Finding the biaxial strain in the (001) plane that gives ZrCo2Si2 (I4/mmm) its desired mean nearest-neighbour distance

Calculations with SevenNet-l3i5, performed in SevenNet, are used to locate the biaxial strain in the (001) plane at which ZrCo2Si2 (I4/mmm) has a mean nearest-neighbour distance of 2.384 Å, within 0.001 Å. Within this study, a crystal can be computed at -2, -1, 0, +1 and +2 % only.

A first calculation at -1 % yields 2.369 Å. It is well established that stretching a crystal usually moves its atoms apart. As the current result was too low, the setting +1 % was the sensible next choice, and it returned 2.384 Å. That is close enough to the target of 2.384 Å, so the search stops after two runs.